Calculations with HSE06@PBE in GPAW 26.7.0 were performed for one candidate at a time, in order to identify among 10 crystals that contain carbon one whose band gap is 9.975 eV, within 0.200 eV. The geometries were taken from an earlier relaxation with PBEsol.

The candidates are listed below together with their known mean atomic mass.

| candidate | structure | mean atomic mass (u) |
|---|---|---|
| KCaCO3F | P-6m2 | 22.60 |
| Si3CO8 | C2/m | 18.69 |
| SnC2O6 | C222 | 26.53 |
| ZnCdC4S4N4 | I-4 | 29.29 |
| SrHfCO | P3m1 | 73.53 |
| CO2 | C2 | 14.67 |
| CdCO3 | Pnma | 34.48 |
| GeC | P-6m2 | 42.32 |
| ZrSnC2 | P-4m2 | 58.49 |
| KCSN | Pbcm | 24.29 |

Among crystals that contain carbon, a higher mean atomic mass has been found in earlier results to go mostly with a smaller band gap, and the choice of candidates was guided accordingly.

The calculation for ZrSnC2, taken first, gave 1.260 eV. This result is too low, so a candidate with a lower mean atomic mass was taken next: Si3CO8, with a mean atomic mass of 18.69 u. It gave 5.145 eV. As the value fell short of the target, CO2, whose mean atomic mass is lower at 14.67 u, was calculated next and gave 10.052 eV. The result matches the target of 9.975 eV, and the search among the crystals was ended.